### Progress on adjusting biaxial strain in the (111) plane to bring the birefringence of RbCl (CsCl type) to a target value

Using PBE in VASP 6.6.1, we search for the biaxial strain in the (111) plane that brings the birefringence of RbCl (CsCl type) to 0.0066, accepting any result within 0.0005. We can run the calculation at 0, +1, +2 and +3 %, but not at settings between these values.

A first run at +1 % yields 0.0031. Too low, and with one run we do not know in which direction to change the setting. The second run, at 0 %, gives 0.0000. A linear estimate from the two most recent runs gives about +2.1 %. The nearest available setting is +2 %, which yields 0.0063. The value is within the tolerance, and we stopped the search at this point, after three runs in total.